# Search over pressure for a target minimum direct gap of AlB3PN3 (Pmm2)

Task: find the pressure at which AlB3PN3 (Pmm2) has a minimum direct gap of 1.15 eV (tolerance 0.02 eV). Calculations are run with PBE+D3(BJ) in VASP. Runs are possible only at the following settings: 0, 1.5, 3 and 4.5 GPa.

A first run at 0 GPa gives 1.48 eV. Since the first run, at the outermost setting, came out too high, the search is confined to the settings on one side of it. The next run, at 1.5 GPa, gave 1.43 eV.

Further in the same direction, at 4.5 GPa, a value of 1.14 eV is found. The value is within the tolerance, and the search was stopped here, after three runs. The interpolated setting for 1.15 eV is about 4.40 GPa.